Objective: one of 15 crystals that contain tin with a band gap of 1.738 eV, to within 0.100 eV. Method: AM05 in SIESTA, one candidate per run.

For each candidate, the mean nearest-neighbour distance is available from earlier calculations and is given in the table below.

```json
[
  {"candidate": "ZrGe2SnO6 (P4/mmm)", "mean nearest-neighbour distance (Å)": 2.1947},
  {"candidate": "Si2Sn (I-4m2)", "mean nearest-neighbour distance (Å)": 2.4997},
  {"candidate": "CuAu3Sn4 (P-3m1)", "mean nearest-neighbour distance (Å)": 2.7182},
  {"candidate": "Si7Sn9 (Cm)", "mean nearest-neighbour distance (Å)": 2.5796},
  {"candidate": "Mg4ZnSnO6 (P-3m1)", "mean nearest-neighbour distance (Å)": 2.1620},
  {"candidate": "SnClF (P4/nmm)", "mean nearest-neighbour distance (Å)": 2.6750},
  {"candidate": "VGeSn (Fdd2)", "mean nearest-neighbour distance (Å)": 2.6773},
  {"candidate": "SnO2 (P6_222)", "mean nearest-neighbour distance (Å)": 1.9666},
  {"candidate": "BaCaSn2O6 (P4/mmm)", "mean nearest-neighbour distance (Å)": 2.2169},
  {"candidate": "Cu6SiSn (Pmm2)", "mean nearest-neighbour distance (Å)": 2.5247},
  {"candidate": "TiSnPb2O6 (Fm-3m)", "mean nearest-neighbour distance (Å)": 2.1433},
  {"candidate": "CdCu2SnSe4 (I-42m)", "mean nearest-neighbour distance (Å)": 2.4653},
  {"candidate": "GeSnSbCl (Amm2)", "mean nearest-neighbour distance (Å)": 2.9250},
  {"candidate": "TiPtSn (half-Heusler)", "mean nearest-neighbour distance (Å)": 2.6700},
  {"candidate": "Sn3Sb (I-42d)", "mean nearest-neighbour distance (Å)": 3.0495}
]
```

Candidates are ordered using a trend found earlier for crystals that contain tin, in which a larger mean nearest-neighbour distance mostly goes with a smaller band gap.

1. The search starts with Si7Sn9: 0.000 eV.
2. The value falls short of the target. SnO2, whose mean nearest-neighbour distance is smaller at 1.9666 Å, is calculated next. It gives 1.702 eV.

As this result lies within tolerance of the target value, this crystal is the one sought.